The question here is which of 10 phosphorus-doped crystals has a substitution energy of 0.81 eV, within 0.08 eV. We calculate the substitution energy one candidate at a time with PET-OMat-S+D3(BJ) in UPET 0.3.1. The table below lists the change in volume per atom for each candidate, taken from earlier calculations.

| candidate | crystal structure | defect | change in volume (%) |
|---|---|---|---|
| W4SeS7 | Cm | P-doped, cell of 24 atoms | −0.373 |
| BaSi2 | Pnma | P-doped, cell of 24 atoms | −0.825 |
| Sb3TeSe2 | P-3m1 | P-doped, cell of 48 atoms | −1.317 |
| WMoSe3S | P3m1 | P-doped, −2% biaxial strain in the (0001) plane, cell of 24 atoms | −0.759 |
| ZrTiSeS3 | P3m1 | P-doped, cell of 24 atoms | −1.149 |
| WMoTeSe3 | P3m1 | P-doped, cell of 24 atoms | −1.719 |
| HfSeS | P3m1 | P-doped, +1.5% biaxial strain in the (0001) plane, cell of 27 atoms | −0.064 |
| Zn3Cd2SeS4 | R3m | P-doped, cell of 30 atoms | 0.434 |
| GeSnSe3S | P3m1 | P-doped, cell of 24 atoms | −1.656 |
| Cd4Te3Se | P3m1 | P-doped, cell of 32 atoms | −1.849 |

To choose the next candidate, we lean on earlier results for phosphorus-doped crystals, which show that those with a larger change in volume per atom mostly have a higher substitution energy. The first candidate is P-doped W4SeS7, which gives 1.47 eV. Too high. P-doped BaSi2, whose change in volume per atom is −0.825 %, is smaller in change in volume per atom and gives −0.72 eV. A straight line through the two latest results crosses the target at a change in volume per atom of about −0.509 %. So we pick P-doped WMoSe3S, with −0.759 %, and get 0.76 eV. That settles it: this is the crystal we were looking for, found after three runs.